Calculations with MS2 in VASP are used to find the biaxial strain in the (001) plane at which the density of CeO2 (fluorite) comes to 7.286 g/cm³, to within 0.020 g/cm³. Calculations are available only at -1.5, -0.75, 0, +0.75 and +1.5 %.

Initially, a run is made at 0 %. It returns 7.203 g/cm³. The value obtained so far is too low. Since stretching a crystal usually lowers its density, the next setting is -0.75 %, which gives 7.279 g/cm³. This lies within the tolerance, and no further runs are required.